Target minimum direct gap of GaP (zinc blende): scan over biaxial strain in the (001) plane

Calculations with PBE in FLEUR MaX-R8.1 were run for GaP (zinc blende) to find the biaxial strain in the (001) plane giving a minimum direct gap of 1.760 eV, within 0.020 eV. Before these calculations, the structures were relaxed with PBEsol. Only the settings -1.5, -0.75, 0, +0.75 and +1.5 % were accessible to the calculations.

Starting at -1.5 %, the calculation returned 1.964 eV. The first result, obtained at the end of the available range, was too high. Only one direction was left to search, and 0 % was tried next. It gave 1.885 eV.

A straight line through the last two runs reached the target at about +2.37 %. The nearest available setting was +1.5 %, which gave 1.643 eV. Drawing a straight line through the last two results gave about +0.77 % for the target. The run at +0.75 %, the nearest possible setting, gave 1.763 eV. This was close enough to the target, and we stopped the search at that point.

The table below lists all runs described above, in the order in which they were made.

```
strain (%)  minimum direct gap (eV)
-1.5                          1.964
0                             1.885
1.5                           1.643
0.75                          1.763
```